Locating the share of Sb replaced by As at which LiAgSnSb2 (P-4m2) attains a given density

Using VASP 6.6.1 with PBE, we determine the share of Sb replaced by As at which the density of LiAgSnSb2 (P-4m2) comes to 5.443 g/cm³, allowing a tolerance of 0.010 g/cm³. Runs are limited to 0, 25, 50, 75 and 100 %, and no intermediate settings are available.

The first run, at 50 %, gives 5.492 g/cm³.

This is too high, and a single run does not show which way to go, so a second run is made at 25 %. It gives 5.537 g/cm³.

A straight line through the last two runs reaches the target at about 77 %. The nearest available setting is 75 %, which gives 5.442 g/cm³.

With this, the target of 5.443 g/cm³ is met within the tolerance, and the search stops here.